# Screening crystals that contain sulfur by formation energy

Among 11 crystals that contain sulfur, we search for a formation energy of −0.66 eV/atom, with a tolerance of 0.03 eV/atom. The formation energy is calculated for one candidate after another, with PET-MAD-S 1.6+D3(BJ) in UPET.

The following table lists the mean atomic mass of the candidates, which is already known.

```
candidate           mean atomic mass (u)
W4SeS7 (R3m)                       86.56
Sn4Te3SeS4 (P3m1)                  88.74
Zn2GeSe2S2 (P-42m)                 60.78
Cd3Hg2SeS4 (I-4m2)                 94.56
Ba5Sr3Zn4S12 (Pm)                  66.49
Bi3SbTe3Se2S (Cm)                 132.15
Be3HgSe2S2 (Pmm2)                  56.21
Mo2Se3S (Pmn2_1)                   76.81
Ga2In2Se3S (P3m1)                  79.76
Al4TeSeS2 (P3m1)                   47.33
Sb4Se3S3 (C2/m)                    82.01
```

Earlier results for crystals that contain sulfur show a trend. Those with a higher mean atomic mass mostly have a higher formation energy. I used this to choose the next candidate. The search begins with Sb4Se3S3. Its formation energy is −0.29 eV/atom. This is too high. So we pick a crystal with a lower mean atomic mass: Ba5Sr3Zn4S12, with 66.49 u. It gives −2.07 eV/atom. A linear estimate from the last two results gives a mean atomic mass of about 78.78 u. Ga2In2Se3S is the closest of the remaining candidates, with 79.76 u. It gives −0.67 eV/atom. It meets the target within the tolerance. The search needed three runs to find this crystal.